# A crystal with the wanted ionisation energy among films with (110) faces that contain arsenic

Question: which of 9 films with (110) faces that contain arsenic reaches an ionisation energy of 5.11 eV, to within 0.04 eV? Candidates are run one after another with PBEsol in Quantum ESPRESSO. The table below lists the mean nearest-neighbour distance of each candidate, as found in earlier calculations.

| candidate | crystal structure | film | mean nearest-neighbour distance (Å) |
|---|---|---|---|
| InAs(110) | zinc blende | 4.3 Å | 2.59 |
| LiAsSe2(110) | C2/m | 10.9 Å | 2.46 |
| Al2AsP(110) | Pmn2_1 | 3.4 Å | 2.32 |
| Ga2InAs3(110) | Cmc2_1 | 4.0 Å | 2.43 |
| ScAsO4(110) | I4_1/amd | 7.1 Å | 1.79 |
| In2SbAs(110) | – | 9 Å, Sb at the surface | 2.65 |
| Ga5As2P3(110) | – | 10 Å, As at the surface | 2.35 |
| Al2SbAs(110) | – | 8 Å, Sb at the surface | 2.48 |
| In2AsP(110) | – | 8 Å, As at the surface | 2.54 |

Among films with (110) faces that contain arsenic, a larger mean nearest-neighbour distance has mostly gone with a lower ionisation energy in earlier results, and the search uses that as a guide.

1. Starting with ScAsO4(110), we get 7.82 eV.
2. That is too high, so next comes a crystal with a larger mean nearest-neighbour distance: Al2SbAs(110), at 2.48 Å. It gives 4.74 eV.
3. From the last two results, a straight line suggests a mean nearest-neighbour distance of roughly 2.40 Å. We try Ga2InAs3(110) (2.43 Å), the nearest remaining, and get 5.46 eV.
4. The result is above the target, so the next candidate should have a larger mean nearest-neighbour distance. LiAsSe2(110), with 2.46 Å, comes out at 5.11 eV.

This crystal is the one we were after, and the search ends.